We look for the share of Se replaced by Te that brings the mean nearest-neighbour distance of Zn2Cd3Se2S3 (Cm) to 2.4375 Å, with a tolerance of 0.0020 Å. Each run uses PET-OMAD-S in UPET. Only the settings 0, 25, 50, 75 and 100 % are available for runs.

You start at 100 % and obtain 2.4663 Å. The first value is too high, and the setting behind it already lies at the edge of the range. The remaining candidates all lie on one side, and 75 % comes next. It yields 2.4555 Å. A linear estimate from the last two runs points to about 33 %. You take the closest setting, 25 %, and get 2.4364 Å. That meets the target within the tolerance. The search ends here, after three runs.